We search 12 crystals that contain silver for a crystal whose density is 5.13 g/cm³ to within 0.20 g/cm³. Each candidate is calculated separately with PBEsol, using VASP. The table gives the known mean atomic mass of every candidate.

<table>
<tr><th>candidate</th><th>structure</th><th>mean atomic mass (u)</th></tr>
<tr><td>InCuAg2</td><td>Pmn2_1</td><td>99</td></tr>
<tr><td>CdCuAgGeTe4</td><td>C2</td><td>108</td></tr>
<tr><td>Mg4GaInAg2S8</td><td>Amm2</td><td>47</td></tr>
<tr><td>MgAgP</td><td>P4/nmm</td><td>54</td></tr>
<tr><td>AgSn3</td><td>I4/mmm</td><td>116</td></tr>
<tr><td>Al5NiAg2</td><td>Pmm2</td><td>51</td></tr>
<tr><td>NaAgCl2</td><td>P4/nmm</td><td>50</td></tr>
<tr><td>NiAg3</td><td>P4/mmm</td><td>96</td></tr>
<tr><td>BaNiAgP2</td><td>I-4m2</td><td>73</td></tr>
<tr><td>In2AgSn</td><td>R3m</td><td>114</td></tr>
<tr><td>LiAg3O2</td><td>Ibam</td><td>60</td></tr>
<tr><td>BaZrAg2O4</td><td>C2/m</td><td>64</td></tr>
</table>

We can use a trend from earlier results for crystals that contain silver: those with a higher mean atomic mass mostly show a higher density.

First, NaAgCl2 is calculated, with a result of 4.01 g/cm³. The result lies below the target, so we pick LiAg3O2, whose mean atomic mass of 60 u is higher. Its result is 7.36 g/cm³. From a straight line through the two most recent results, the target corresponds to a mean atomic mass of about 53 u. The closest remaining crystal is MgAgP (54 u), with a result of 5.23 g/cm³. This crystal therefore meets the target of 5.13 g/cm³, and the search is complete.